Finding a target maximum atomic spin moment among crystals that contain chlorine

Which of 11 crystals that contain chlorine has a maximum atomic spin moment of 1.3 μB, within 0.1 μB? We calculate the maximum atomic spin moment with PBE in Quantum ESPRESSO, one candidate at a time. Earlier calculations give the density of states near the Fermi level of each candidate:

```
candidate,DOS within 0.2 eV of the Fermi level (states/eV per atom)
VClF2 (P4/mmm),0.87
Mn2NCl (R-3m),0.57
Rb2MnAuCl6 (P-3m1),0.49
CuClF (half-Heusler),1.42
Ni4HCl (P2/m),1.21
Cs2MoCl6 (Fm-3m),0.77
Cs2RhI3Cl3 (R3m),1.00
K2MnAuCl6 (P-3m1),0.47
TiHClO (Pmm2),0.33
FeCoCl2F2 (Cmmm),0.60
Cs2MnAuCl6 (P-3m1),0.54
```

Earlier results for crystals that contain chlorine show a trend: as the density of states near the Fermi level grows, the maximum atomic spin moment mostly falls. This trend steers the choice of the next candidate.

1. We start with Cs2MnAuCl6. Its maximum atomic spin moment comes out as 4.0 μB.
2. The result exceeds the target. We move to a higher density of states near the Fermi level and pick Ni4HCl (1.21 states/eV per atom), which gives 0.5 μB.
3. From a straight line through the last two points, the target falls at a density of states near the Fermi level of about 1.06 states/eV per atom. We take Cs2RhI3Cl3 (1.00 states/eV per atom), the nearest one left, and get 0.4 μB.
4. Contrary to the guide, the result for Cs2RhI3Cl3 drifts from the target. The density of states near the Fermi level is only part of the picture. Since the value is too low, we choose Cs2MoCl6, whose density of states near the Fermi level is lower at 0.77 states/eV per atom. Its result is 1.3 μB.

This crystal is the one the search looks for, and the search ends after four runs.